**Finding a crystal with a given Young's modulus among crystals of space group R3m that contain oxygen**

Among 13 crystals of space group R3m that contain oxygen, we look for one whose Young's modulus equals 123.61 GPa to within 6.00 GPa. The Young's modulus is calculated with PBE in the unnamed code, one candidate after another. The table below gives the formation energy of every candidate, taken from earlier calculations.

| candidate | formation energy (eV/atom) |
|---|---|
| AlInCdO4 | −1.8494 |
| ZnAlTlO4 | −1.6430 |
| Zn2AlGaIn2O8 | −1.8080 |
| MgAlInO4 | −2.3739 |
| ScZnTlO4 | −1.8363 |
| HgSnCO | 0.1270 |
| RbLuSO | −2.1386 |
| AlInO3 | −2.2248 |
| ZnGaTlO4 | −1.2703 |
| CuAg3SO | −0.1453 |
| TiZnCO | −0.7899 |
| Cu3AgSO | −0.2367 |
| ZnInTlO4 | −1.1325 |

Since earlier results for crystals of space group R3m that contain oxygen mostly pair a higher formation energy with a lower Young's modulus, we can use the formation energy to steer the search among these candidates. Our first choice is ZnAlTlO4, for which we obtain 135.26 GPa. This is too high, so a crystal with a higher formation energy is chosen next: ZnGaTlO4, with a formation energy of −1.2703 eV/atom. It gives 122.46 GPa. The result lies close enough to the target of 123.61 GPa, and this crystal is therefore the one sought.